# Selection of a crystal by minimum direct gap from crystals that contain nitrogen

The search concerns 14 crystals that contain nitrogen, of which one with a minimum direct gap of 1.772 eV (within 0.100 eV) is wanted. Each minimum direct gap is calculated separately with vdW-DF-cx in SIESTA 5.4.2. The crystal structures had been relaxed beforehand with PBE.

Values of the mean atomic mass are known for all candidates and are summarised below.

| candidate | mean atomic mass (u) |
|---|---|
| La4Te3N2 (Pnnm) | 107 |
| Ga3InN4 (Pc) | 48 |
| Zr5SnN8 (F-43m) | 49 |
| TaAlN2O (Cc) | 50 |
| Y2ZrS2N2 (P-6m2) | 52 |
| ZnGeN2 (Pna2_1) | 42 |
| Sc2AlInN4 (C2/m) | 36 |
| ScGaN2 (R-3m) | 36 |
| AlB5N6 (P31m) | 14 |
| ZnSiN2 (Pna2_1) | 30 |
| Al2In2BN5 (R3m) | 36 |
| La2ZrS2N2 (P-6m2) | 66 |
| AlN (wurtzite) | 20 |
| AlGa5N6 (P31m) | 38 |

For crystals that contain nitrogen, a higher mean atomic mass has mostly been found together with a smaller minimum direct gap. The next candidate is chosen on this basis.

As the first candidate, AlN is calculated, and its minimum direct gap comes out as 4.185 eV. The value lies above the target. The next candidate, Y2ZrS2N2, has a higher mean atomic mass (52 u) and yields 0.829 eV. A straight line through the last two results places the target at a mean atomic mass of about 43 u. Of the remaining candidates, ZnGeN2 comes nearest (42 u) and gives 1.737 eV. This crystal matches the target of 1.772 eV, and the search is stopped.